Pressure required for a target maximum zone-centre phonon frequency without LO shift in YHF (half-Heusler)

For YHF (half-Heusler), the pressure is varied until the maximum zone-centre phonon frequency without LO shift is within 7.00 cm⁻¹ of 974.80 cm⁻¹. The runs use PBE in VASP. No runs can be made at settings other than 0, 4, 8 and 12 GPa.

A first run at 0 GPa yields 923.09 cm⁻¹. Starting from an extreme setting gave a value that is too low. That leaves settings on one side only, and the next run, with 8 GPa, gives 1016.24 cm⁻¹. From a straight line through the two latest points, the target lies at about 4.4 GPa. At 4 GPa, the nearest setting, the result is 973.13 cm⁻¹. This run is within the tolerance. No further settings are tried.